Finding the biaxial strain in the (0001) plane that gives SrLiSn (P6_3/mmc) a set volume per atom

Search over biaxial strain in the (0001) plane for SrLiSn (P6_3/mmc): the volume per atom should come to 28.835 Å³ within 0.030 Å³. Calculations: TPSS, VASP 6.6.1. Calculations can be done at 0, +0.5, +1 and +1.5 % only.

Run 1 at 0 % yields 28.627 Å³. Current value: too low. It is known that stretching a crystal usually gives it more volume. This points to +0.5 % as the next setting, and it gives 28.840 Å³.

This is within the tolerance, so the search ends. An interpolation between runs gives about +0.488 % for exactly 28.835 Å³.